# The ionisation energy of films that contain lithium and the search for a match

We look among 10 films that contain lithium for an ionisation energy of 4.4 eV, within 0.1 eV. The ionisation energy is computed for a single candidate at a time, using SCAN in VASP 6.6.1. The crystal structures were relaxed beforehand with a different method, PBE.

For each candidate, the band gap comes from earlier calculations. They are listed here.

```
candidate       crystal structure                     film  band gap (eV)
Li2AgSb(100)                 Cmcm                   12.1 Å           0.50
Li4In2Te3(111)                  –  11 Å, In at the surface           1.95
LiBiI4(110)                  Imma                   12.5 Å           2.05
Na2Li4Te3(111)                  –  11 Å, Na at the surface           2.05
CsLiBr2(100)               P4/nmm                   15.7 Å           4.91
LiZnSb(10-10)              P6_3mc                   11.6 Å           0.32
Li2ScBiS4(010)               C2/m                    5.7 Å           0.85
Li2PdH4(101)               I4/mmm                   11.0 Å           2.08
Li4Cu2Te3(111)                  –  11 Å, Cu at the surface           1.11
LiBeAs(100)                P4/nmm                   11.3 Å           1.57
```

A rule of thumb guides the next pick. In earlier results for films that contain lithium, those with a larger band gap mostly have a higher ionisation energy.

Li2AgSb(100) comes first. It gives 3.4 eV.

That is too low. So the next crystal should have a larger band gap. We pick LiBeAs(100), with 1.57 eV. It gives 4.4 eV.

That is close enough to 4.4 eV. The search among the crystals ends here.